At which pressure does the melting point of PbClF (P4/nmm) reach 982 K, within 30 K? This question is answered by calculations with PBEsol in Quantum ESPRESSO. Melting was simulated with a machine-learned potential, and the result corrected to PBEsol. Runs are available at 0, 2, 4 and 6 GPa and at no other settings.

A first calculation is made at 0 GPa. The result is 693 K. An extreme setting was tried first. Its result falls short of the target, which leaves settings on one side only. Next: 4 GPa, with 1114 K.

From the last two runs, a linear estimate gives about 2.7 GPa. The next run is made at 2 GPa, the setting closest to it, with the result 982 K. Since this is within the tolerance, the search is complete.